ScNiBi (half-Heusler): which biaxial strain in the (001) plane gives a mean nearest-neighbour distance of 2.6831 Å, to within 0.0010 Å? Calculations with PBE in VASP should answer this. We are restricted to -2.4, -1.6, -0.8 and 0 %. Any other setting cannot be run.

At 0 % the result is 2.7115 Å.
As the value is too high and stretching a crystal usually moves its atoms apart, the search moves to -1.6 %. This gives 2.6922 Å.
The last two runs, joined by a straight line, meet the target at roughly -2.35 %. Using -2.4 %, the nearest available, gives 2.6831 Å.
Inside the tolerance, so search finished. Total: three runs.

The runs, tabulated in the order they were performed:

```
strain (%),mean nearest-neighbour distance (Å)
0,2.7115
-1.6,2.6922
-2.4,2.6831
```